The search is for a crystal among 15 crystals of four elements whose formation energy is -1.0188 eV/atom within 0.1000 eV/atom. Calculations with LDA in VASP 6.6.1 are done for one candidate at a time. For each candidate, mean nearest-neighbour distance is already known from earlier calculations and is listed here:

```json
[
  {"candidate": "Cd2GeSnO6 (R3)", "mean nearest-neighbour distance (Å)": 1.980},
  {"candidate": "ZnAlInS4 (I-4)", "mean nearest-neighbour distance (Å)": 2.293},
  {"candidate": "Al2Cu2Se3S (C2)", "mean nearest-neighbour distance (Å)": 2.297},
  {"candidate": "ZrTiTa2Si4 (Pmm2)", "mean nearest-neighbour distance (Å)": 2.598},
  {"candidate": "Al2Ga3As4P (Cm)", "mean nearest-neighbour distance (Å)": 2.399},
  {"candidate": "Ta2WCN2 (Amm2)", "mean nearest-neighbour distance (Å)": 2.047},
  {"candidate": "La2YNbO7 (Ama2)", "mean nearest-neighbour distance (Å)": 2.096},
  {"candidate": "YAlGa2As4 (Pm)", "mean nearest-neighbour distance (Å)": 2.462},
  {"candidate": "In6SbAs3N2 (P3m1)", "mean nearest-neighbour distance (Å)": 2.394},
  {"candidate": "Sc2AlGa3N6 (C2/m)", "mean nearest-neighbour distance (Å)": 2.075},
  {"candidate": "Mg2ZrSnO6 (P4/mmm)", "mean nearest-neighbour distance (Å)": 2.157},
  {"candidate": "Cd6TeSe3S2 (P3m1)", "mean nearest-neighbour distance (Å)": 2.569},
  {"candidate": "YScIn2N4 (P2/m)", "mean nearest-neighbour distance (Å)": 2.287},
  {"candidate": "Sc2TiGeO6 (R3)", "mean nearest-neighbour distance (Å)": 1.984},
  {"candidate": "Zr2Hf2Ti3N7 (R3m)", "mean nearest-neighbour distance (Å)": 2.170}
]
```

For crystals of four elements, earlier results show that a larger mean nearest-neighbour distance mostly goes with a higher formation energy. This was used to guide the choice.

For YAlGa2As4, taken as the first candidate, -0.4072 eV/atom is obtained. The value is too high. A candidate with a smaller mean nearest-neighbour distance, In6SbAs3N2 at 2.394 Å, was calculated next and yields 0.0618 eV/atom. For In6SbAs3N2, the result went the wrong way despite its mean nearest-neighbour distance. Other factors besides mean nearest-neighbour distance clearly play a part, so further candidates are calculated. As the result is above the target, Zr2Hf2Ti3N7 was chosen next for its smaller mean nearest-neighbour distance (2.170 Å). This gives -2.1565 eV/atom. From a straight line through the two most recent results, a mean nearest-neighbour distance of about 2.285 Å is expected to meet the target. YScIn2N4, with 2.287 Å, is nearest among those left and yields -1.0884 eV/atom. With the target of -1.0188 eV/atom matched within tolerance, the search ends at this crystal after four runs.